# Which of the crystals of space group P4/mmm has the density of states near the Fermi level we are after?

The task is to find which of 13 crystals of space group P4/mmm has a density of states near the Fermi level of 0.305 states/eV per atom, within 0.030 states/eV per atom. We shall calculate the density of states near the Fermi level with r2SCAN+rVV10 in VASP 6.6.1, taking one candidate after another. Earlier calculations give the mean nearest-neighbour distance for every candidate, as shown here.

```
candidate,mean nearest-neighbour distance (Å)
TiNbC2,2.203
Sr2HfTaO6,2.187
NbCo2Ru,2.618
ZrHfN2,2.270
TaRu,2.739
FeNi,2.499
NaInO,2.260
Ba2HfNbO6,2.224
SbAs,2.837
LaInN2,2.484
NbWMo2,2.759
SrCuO2,2.115
Sr2NbFeO6,2.105
```

For crystals of space group P4/mmm, earlier results suggest that the density of states near the Fermi level is mostly higher where the mean nearest-neighbour distance is larger. This is our guide in choosing the next candidate.

We begin with NbCo2Ru, which gives a density of states near the Fermi level of 0.934 states/eV per atom. Since the value is too high, we look for a smaller mean nearest-neighbour distance. Sr2NbFeO6 has 2.105 Å, and its result is 0.138 states/eV per atom. The last two results define a straight line that reaches the target at a mean nearest-neighbour distance of about 2.213 Å. TiNbC2, with 2.203 Å, is the closest of the remaining crystals, and it gives 0.308 states/eV per atom. The result is near enough to 0.305 states/eV per atom, and this crystal is the one we wanted.